## Mn2PI (Cm): density against strain along [100] under uniaxial stress

This section determines, by PBE calculations in VASP, the strain along [100] under uniaxial stress that brings the density of Mn2PI (Cm) to 5.570 g/cm³ within 0.007 g/cm³. The set of permitted settings is restricted to -3, -2, -1 and 0 %.

The first run, at 0 %, gives 5.435 g/cm³. Present result: too low. Relevant relation: stretching a crystal usually lowers its density. Next setting: -1 %. Result at -1 %: 5.477 g/cm³. A straight line through the two most recent runs puts the target at roughly -3.2 %. The next run uses -3 %, the closest possible setting, and yields 5.568 g/cm³. The result lies within the tolerance, so the search ends here.